The search is for a crystal among 13 crystals of space group P3m1 whose elastic constant C11 is 415.6 GPa within 10.0 GPa. Calculations with PET-OMat-S in UPET are done for one candidate at a time.

From earlier calculations, volume per atom is available for every candidate and is given in the table below.

| candidate | volume per atom (Å³) |
|---|---|
| Ag2AuSn | 20.05 |
| Al5GaAs3P3 | 22.18 |
| AlCoAg | 14.47 |
| CuAu3Pd | 18.63 |
| MgCd5Te4Se2 | 33.83 |
| CuAgIr | 14.63 |
| TiTaNbN3 | 10.50 |
| ZnCuSeS | 20.47 |
| Ga3InAs2N2 | 18.34 |
| HfMoC | 14.18 |
| InCuSn | 21.86 |
| RuW3N4 | 11.77 |
| CuBiTe2 | 33.45 |

For crystals of space group P3m1, earlier results show that a larger volume per atom mostly goes with a lower elastic constant C11. This was used to guide the choice.

A first calculation for CuBiTe2 yields 40.9 GPa. Too low a value is obtained, so the search moves to a smaller volume per atom. RuW3N4, at 11.77 Å³, gives 324.0 GPa. As the result is below the target, TiTaNbN3 was chosen next for its smaller volume per atom (10.50 Å³). This gives 415.7 GPa. This crystal is thus the one that was sought, found after three runs.